**Band gap of Al2SbP (R3m) as a function of thickness of a film with (11-20) faces**

Aim: to find the thickness of a film with (11-20) faces at which the band gap of Al2SbP (R3m) reaches 2.182 eV, within 0.080 eV. Method: PBE0@PBE calculations in GPAW. No relaxation was performed at this stage. The structures had already been relaxed with r2SCAN. Calculations can be carried out at the following settings only: 4.1, 8.3, 12.4 and 16.6 Å.

At 12.4 Å the first result is 1.856 eV.
The value falls short of the target, and one run does not show which way to go, so 16.6 Å is tried next. It gives 1.718 eV.
This moved away from the target. Going to the other side, at 4.1 Å, gives 3.243 eV.
Since the target falls between the values at 4.1 Å and 12.4 Å, 8.3 Å is chosen next and yields 2.205 eV.
This is within the tolerance, and the search ends.

The following table lists the runs in full, in the order in which they were done.

| thickness (Å) | band gap (eV) |
|---|---|
| 12.4 | 1.856 |
| 16.6 | 1.718 |
| 4.1 | 3.243 |
| 8.3 | 2.205 |